Screening crystals of space group P4_2/mnm for a specified volume per atom

Using PBE in VASP, we calculate the volume per atom of 11 crystals of space group P4_2/mnm one after the other until one reaches 13.46 Å³ within 0.50 Å³.

For every candidate the mean atomic mass is already known. The table gives it.

| candidate | mean atomic mass (u) |
|---|---|
| Nb2NiSe6 | 80 |
| Mg3NiBi | 68 |
| Li3CuO3 | 19 |
| BeO | 13 |
| MgO | 20 |
| Li3AgO3 | 25 |
| SnO2 | 50 |
| Li3AuO3 | 38 |
| ZrFe4As2 | 66 |
| Sm2CrB2 | 75 |
| Nb6V4Pt5 | 116 |

For crystals of space group P4_2/mnm, previous results indicate that mean atomic mass and volume per atom mostly rise together, so that a higher mean atomic mass points to a larger volume per atom. This serves as a guide in the search.

We take Li3AuO3 first and obtain a volume per atom of 10.93 Å³. Since the result falls short of the target, the next candidate has a higher mean atomic mass. We take SnO2 (50 u) and find 12.62 Å³. A straight line through the last two results puts the target at a mean atomic mass of about 56 u. Among the remaining candidates, ZrFe4As2 comes nearest (66 u), and it gives 13.60 Å³. This is the crystal the search looks for, and the search ends after three runs.